Searching gallium-doped crystals for a target substitution energy

We look for a crystal among 9 gallium-doped crystals whose substitution energy is -0.26 eV, to within 0.04 eV. Each candidate is calculated separately with PET-OMat-S, using UPET.

The following table gives, for each candidate, the change in volume per atom as found in earlier calculations.

```
candidate    crystal structure                      defect  change in volume (%)
ZrNi4Sn                  F-43m  Ga-doped, cell of 24 atoms                 -1.42
Ge7Sn                      R3m  Ga-doped, cell of 32 atoms                 -1.73
MgZnTe2                    R3m  Ga-doped, cell of 32 atoms                  0.93
MgZn2              cubic Laves  Ga-doped, cell of 24 atoms                  0.77
AlInHgSe2S2                 C2  Ga-doped, cell of 35 atoms                 -1.54
Si4GeC3                     Pm  Ga-doped, cell of 32 atoms                  0.98
Nb4Sn3                  I4/mmm  Ga-doped, cell of 35 atoms                 -0.78
SiGe4SnN8                 C2/m  Ga-doped, cell of 28 atoms                  0.88
TaW3Si8                 I4/mmm  Ga-doped, cell of 24 atoms                  0.79
```

The choice is guided by earlier results for gallium-doped crystals. In those, crystals with a larger change in volume per atom mostly show a higher substitution energy. We start with Ga-doped Nb4Sn3 and obtain a substitution energy of -0.14 eV. Since we are above the target, we move to a smaller change in volume per atom. Ga-doped ZrNi4Sn, at -1.42 %, gives -0.28 eV. Hence this crystal is the one we set out to find, and the search ends.